**Finding a target ionisation energy for Ge2TeSe (Cm) by varying the thickness of a film with (010) faces**

Our question is simple to state: what thickness of a film with (010) faces brings the ionisation energy of Ge2TeSe (Cm) to 4.912 eV, to within 0.004 eV? Calculations with WC in SIESTA 5.4.2 will tell us. The geometry of each crystal comes from an earlier relaxation with r2SCAN, a separate method. Runs are available at 6.1, 8.1, 10.1 and 12.1 Å and at no other settings.

To begin, we try 8.1 Å. The result is 4.920 eV.
The value is above the target, but a single run does not show the direction. A second run at 6.1 Å gives 5.098 eV.
Since the value moved away from the target, we switch direction and run at 10.1 Å, which gives 4.911 eV.
We are now close enough to the target of 4.912 eV, and the search is complete after three runs.